The pressure at which the change in volume per atom of Y2GaInO6 (P-6m2) reaches -2.6 % within 0.3 % is sought. It is determined by PBE calculations with VASP. Calculations can be carried out only at 4, 8, 12 and 16 GPa.

At 8 GPa, a value of -4.7 % is obtained.

Since the result is too low and one run does not show the direction, 4 GPa is tried next. The result is -2.5 %.

This result lies within the tolerance of the target value, so no further runs were made.